## SiO2 (P4_12_12): solving for the strain along [001] under uniaxial stress at a given volume per atom

Find the strain along [001] under uniaxial stress for which the volume per atom of SiO2 (P4_12_12) is 15.39 Å³, to within 0.02 Å³. The volume per atom comes from Tersoff calculations in LAMMPS. The available settings are -2, -1, 0, +1 and +2 %. There are no runs at any other setting.

The first calculation, at 0 %, yields 15.31 Å³.

We know that stretching a crystal usually gives it more volume. With the current value too low, that points to +2 %, and the run there gives 15.48 Å³.

On a straight line through the last two results, the target sits at about +0.9 %. At +1 %, the nearest setting, we get 15.40 Å³.

That is close enough to 15.39 Å³, within the tolerance, so the search ends after three runs.

Here are all the runs from above, in the order they were done.

| strain (%) | volume per atom (Å³) |
|---|---|
| 0 | 15.31 |
| 2 | 15.48 |
| 1 | 15.40 |